We searched 11 crystals of space group I-4 for a crystal whose band gap equals 4.393 eV to within 0.200 eV, calculating one candidate at a time with TPSS in VASP.

Previously calculated values of the mean nearest-neighbour distance for the candidates are summarised below.

| candidate | mean nearest-neighbour distance (Å) |
|---|---|
| BiAsO4 | 1.807 |
| Al5AsP4 | 2.386 |
| ScPS4 | 2.135 |
| Al5BiP4 | 2.413 |
| BeSO4 | 1.506 |
| AlPS4 | 2.099 |
| MgSO4 | 1.558 |
| BeCdSnPbAs4 | 2.433 |
| ZnSO4 | 1.568 |
| InPS4 | 2.135 |
| Al5SbP4 | 2.407 |

For crystals of space group I-4, previous results indicated that a larger mean nearest-neighbour distance was mostly accompanied by a smaller band gap. This trend was used to choose the next candidate.

1. The initial candidate, Al5AsP4, gave a band gap of 1.630 eV.
2. The value was below the target. A crystal with a smaller mean nearest-neighbour distance, BiAsO4 at 1.807 Å, was calculated next and yielded 3.422 eV.
3. The result was too low, so a crystal with a smaller mean nearest-neighbour distance was chosen next: ZnSO4, with a mean nearest-neighbour distance of 1.568 Å. It gave 4.857 eV.

The search ended without a match. From the results obtained and the rule that guided the search, the mean nearest-neighbour distance of the wanted crystal was expected to lie between 1.568 Å and 1.807 Å, but none of the untried candidates fell in that range. The closest result was that of ZnSO4, at 4.857 eV.